Target: volume per atom of HfSiC2 (P6_3mc) equal to 12.722 Å³ within 0.020 Å³, varying biaxial strain in the (0001) plane. Method PBEsol, code VASP. Only -2.25, -1.5, -0.75 and 0 % can be run, and nothing in between.

First run, at 0 %: 12.980 Å³. Current result: too high. Stretching a crystal usually gives it more volume, so the correction points one way, and -0.75 % is the next run. It gives 12.877 Å³. That step went the right way but not far enough, so next is -1.5 %: 12.769 Å³. Not far enough yet, so further along at -2.25 %. Result: 12.657 Å³. Between -2.25 % and -1.5 % there is no other available setting, and the target, 12.722 Å³, lies between their results without either one being within the tolerance. -1.5 % comes closest with 12.769 Å³. Interpolating linearly gives roughly -1.81 % for the target.